This work finds, by PBE calculations with VASP, the biaxial strain in its plane for which the band gap of Ga5InTe5Se (single layer) equals 1.24 eV to within 0.01 eV. We considered exclusively the values 0, +0.75, +1.5 and +2.25 %.

Starting from +1.5 %, the result is 1.20 eV. Below target after one run, the search continues at 0 %, with a result of 1.28 eV.

Next comes +0.75 %, the setting closest to the linear estimate of about +0.75 %. It gives 1.24 eV. Since this matches the target of 1.24 eV within the tolerance, no further runs are needed.

Below, the runs appear in the order in which they were made.

| strain (%) | band gap (eV) |
|---|---|
| 1.5 | 1.20 |
| 0 | 1.28 |
| 0.75 | 1.24 |